Finding the biaxial strain in the (001) plane that gives YSc6InN8 (Pmm2) a chosen volume per atom

This protocol describes a search for the biaxial strain in the (001) plane at which the volume per atom of YSc6InN8 (Pmm2) equals 12.26 Å³ within 0.02 Å³. All runs use MACE-MPA-0 in MACE 0.3.16. Keep in mind that calculations are possible at -0.75, 0, +0.75 and +1.5 % and at no other settings.

The first run, at 0 %, gives 12.11 Å³. Known from physics: stretching a crystal usually gives it more volume. With the current value too low, the search moves to +1.5 % and obtains 12.39 Å³. From a linear estimate through the two most recent runs, the target should lie at about +0.80 %. The next run is at +0.75 %, the nearest available setting, and gives 12.25 Å³. That is close enough to the target, and no further run is needed.